Our question is simple to state: what strain along [11-20] under uniaxial stress brings the volume per atom of MgZnCd2S4 (P3m1) to 22.903 Å³, to within 0.008 Å³? Calculations with PBEsol in VASP will tell us. Runs are available at -0.8, 0, +0.8 and +1.6 % and at no other settings.

The first run, at 0 %, gives 22.804 Å³. Our current value is too low. Because stretching a crystal usually gives it more volume, the next run uses +1.6 %, and the result is 22.909 Å³. This lies within the tolerance, so we are done. An interpolation between the runs puts the exact target of 22.903 Å³ at about +1.509 %.